Goal: find which of 13 crystals that contain indium has a band gap of 2.16 eV, within 0.10 eV. The band gap is calculated for one candidate at a time with HSE06 in the unnamed plane-wave code. Relaxation was done separately, with PBEsol, ahead of these calculations. The table gives the mean atomic mass of each candidate, known in advance.

| candidate | structure | mean atomic mass (u) |
|---|---|---|
| Sc2InN3 | P-3m1 | 41.1 |
| ScIn3N4 | R3m | 55.7 |
| YSc2InAs4 | I4/mmm | 74.2 |
| GaInAsN | R3m | 68.4 |
| YAl6GaIn4N12 | P1 | 39.5 |
| In2AsP | P3m1 | 83.9 |
| In4B2AsP5 | Cm | 59.2 |
| GaIn3N4 | R3m | 58.8 |
| Al5In3N8 | Pm | 37.0 |
| AlIn2SbAs2 | P3m1 | 88.0 |
| In5Sb2P3 | I-4m2 | 91.1 |
| Ca4InAuN2 | Amm2 | 62.5 |
| Al2InBN4 | P-42m | 29.5 |

Earlier results for crystals that contain indium show that those with a higher mean atomic mass mostly have a smaller band gap. This guides the choice. The first candidate is YAl6GaIn4N12. Its band gap comes out as 2.81 eV. Since the value is too high, ScIn3N4 is tried next for its higher mean atomic mass of 55.7 u. It gives 1.34 eV. Following a straight line through the last two results, a mean atomic mass of about 46.7 u should fit. Sc2InN3, with 41.1 u, is the nearest remaining and gives 2.15 eV. Close enough to 2.16 eV, so this crystal is the one looked for.